Our task is to locate the pressure that brings the minimum direct gap of Ga2InAs3 (Imm2) to 1.16 eV, within 0.01 eV, by means of HSE06 calculations in the unnamed code. The geometries were not optimized anew: they had been relaxed beforehand with PBEsol. The search is restricted to the settings at which runs can be performed, namely 0, 0.5, 1, 1.5 and 2 GPa.

Starting at 0 GPa, we obtain 0.94 eV. The first run was placed at one end of the range of settings, and its result came out too low. Only settings on one side are left to try, so the search moves to 1 GPa, which gives 1.05 eV. A straight line through the last two runs reaches the target at about 2.00 GPa. The nearest available setting is 2 GPa, which gives 1.16 eV. The result is within the tolerance, so the target of 1.16 eV is met and no further runs are needed.